The question is which of 10 crystals that contain silver has a minimum direct gap of 0.8 eV, within 0.1 eV. The minimum direct gap is calculated for one candidate at a time with evGW0@r2SCAN in VASP. Before these calculations, the structures had been relaxed with a different method, r2SCAN. Here is the mean atomic mass of every candidate, which is already available.

```
candidate          mean atomic mass (u)
GaAg2BiS4 (I-42m)                 77.84
AlGaAg2S4 (I-42m)                 55.09
MgAg2SnS4 (Ama2)                  60.87
GaInAg2S4 (I-42m)                 66.07
CdAg2SnS4 (Ama2)                  71.89
ZnAg2SnSe3S (Cm)                  83.60
Ag4SiGeS6 (P1)                    60.38
Ga2CuAgO4 (P-6m2)                 46.86
GaAgHg2Se3S (Cm)                 105.97
Al2CuAgO4 (P-6m2)                 36.17
```

For crystals that contain silver, earlier results show that those with a higher mean atomic mass mostly have a smaller minimum direct gap. That helps decide which candidate to try next. The first candidate is Al2CuAgO4, with a minimum direct gap of 2.7 eV. This is too high. Going to a higher mean atomic mass leads to ZnAg2SnSe3S, at 83.60 u, which gives 0.7 eV. With this result the crystal counts as a match for 0.8 eV, and no further candidates need to be checked.